Searching among crystals that contain copper for a target mean nearest-neighbour distance

The target is a mean nearest-neighbour distance of 2.54 Å, within 0.03 Å, among 13 crystals that contain copper. Calculations with CHGNet 0.3.0 in the chgnet package were done for one candidate at a time. The following table lists the known mean atomic mass of each candidate.

```
candidate           mean atomic mass (u)
InCuO2 (P6_3/mmc)                   52.6
Al8CoCuRh2 (Cmmm)                   45.3
SrCu2O2 (I4_1/amd)                  49.3
Ni2CuO4 (spinel)                    35.0
Sr2CuO3 (Immm)                      47.8
LaNi4Cu (P-6m2)                     72.9
MgCu2SnS4 (I-4)                     49.8
GaCuAg5Sn (Pmm2)                    98.9
ZnCu (CsCl type)                    64.5
FeCuC2O6 (R-3)                      23.9
CoCu2AuSn4 (P3m1)                  107.2
Ti3NiCu2S8 (R-3m)                   41.8
CuPt (P4/mmm)                      129.3
```

For crystals that contain copper, earlier results suggest that a higher mean atomic mass usually goes with a larger mean nearest-neighbour distance. This trend helped to decide which candidate to try next.

I began with CoCu2AuSn4, which gives 2.61 Å.

As this is too high, a crystal with a lower mean atomic mass was needed, and GaCuAg5Sn, at 98.9 u, gives 2.80 Å.

GaCuAg5Sn gives a result further from the target, which goes against the rule of thumb and shows that the mean atomic mass is not all that counts. The search continues below. Since the result is too high, I moved to LaNi4Cu, whose mean atomic mass is lower at 72.9 u, and this gives 2.53 Å.

As this falls within the tolerance, this crystal is the one sought, and no further crystals were examined.